# Reaching a target volume per atom in TiSiC2 (R3m) by varying the pressure

The question addressed by these PET-OMat-S calculations in UPET 0.3.1 is at which pressure the volume per atom of TiSiC2 (R3m) equals 11.24 Å³, within a tolerance of 0.04 Å³. Only the settings 0, 3, 6 and 12 GPa were available for the runs.

The first run, at 6 GPa, gives 11.55 Å³. At this point the result is too high. It is known that pressure lowers the volume per atom. This points the search toward 12 GPa, where the value is 11.22 Å³. The result lies within the tolerance, and the search is complete after two runs.